**Pressure and the minimum direct gap of Te2C (Pa-3)**

This section asks one question. What pressure gives Te2C (Pa-3) a minimum direct gap of 1.076 eV, within 0.040 eV? Runs with rev-vdW-DF2 in CP2K 2026.2 settle it. The available settings are 0, 1.5, 3 and 6 GPa. No others can be used.

A first run at 0 GPa gives 1.415 eV. The search started from an extreme setting. That run gave a value that was too high. All remaining settings therefore lie on one side. The next choice was 3 GPa, which gave 0.880 eV. A straight line through the last two runs reaches the target at about 1.9 GPa. The nearest available setting is 1.5 GPa. It gives 1.094 eV. This matches the target within the tolerance, so the search ends after three runs.